This search looks for the strain along [001] under uniaxial stress that brings the mean nearest-neighbour distance of Cs4NaLiSb2Cl12 (I4/mmm) to 2.828 Å, to within 0.001 Å, using PET-OMat-S+D3(BJ) calculations in UPET 0.3.1. The workflow accepts -3, -2, -1 and 0 % as settings and no others.

The initial run is made at 0 % and gives 2.835 Å. It is known that stretching a crystal usually moves its atoms apart. As the value so far is too high, -2 % is the appropriate next setting. It yields 2.820 Å. A straight line through the last two runs reaches the target at about -0.9 %. The nearest available setting is -1 %, which gives 2.828 Å. The target of 2.828 Å is met within the tolerance after three runs.